# Screening crystals of space group Cm for a target band gap

This search looks for a crystal with a band gap of 1.257 eV, within 0.100 eV, among 13 crystals of space group Cm. The band gap is calculated with HSE06 in VASP 6.6.1, one candidate at a time. Structure relaxation was done in a separate step with r2SCAN.

The table below gives the known mean atomic mass of each candidate.

| candidate | mean atomic mass (u) |
|---|---|
| Ga2InP3 | 57.9 |
| GaInN2 | 53.1 |
| Ta3NbO10 | 56.8 |
| Al4Sb3N | 60.9 |
| Cd2Cu4Si2Te3Se5 | 82.1 |
| Ba4Y2ScSbSe10 | 93.5 |
| Ge2Sb2Te5 | 114.1 |
| GaIn5As6 | 91.1 |
| Nb2As3P | 73.6 |
| Zn5Te4Se | 91.6 |
| HfSi2SnO8 | 40.1 |
| GaIn5Sb3As3 | 102.8 |
| AlGaIn2P4 | 56.3 |

Among crystals of space group Cm, a higher mean atomic mass mostly goes with a smaller band gap. The search uses this to choose the next candidate.

1. The search begins with Al4Sb3N, which gives a band gap of 0.000 eV.
2. This result is too low. The next candidate therefore has a lower mean atomic mass. It is HfSi2SnO8, with a mean atomic mass of 40.1 u. Its result is 4.881 eV.
3. A linear estimate from the last two results points to a mean atomic mass of about 55.5 u. The closest remaining candidate is AlGaIn2P4, with 56.3 u. Its result is 2.095 eV.
4. A straight line through the last two results puts the target at a mean atomic mass of about 61.2 u. Among the remaining candidates, Ga2InP3 comes nearest, at 57.9 u. It gives 2.002 eV.

The search ends without a match. The results so far and the search rule place the wanted mean atomic mass between 57.9 u and 60.9 u. None of the untried candidates has a value in that range. The closest result was for Ga2InP3, with 2.002 eV.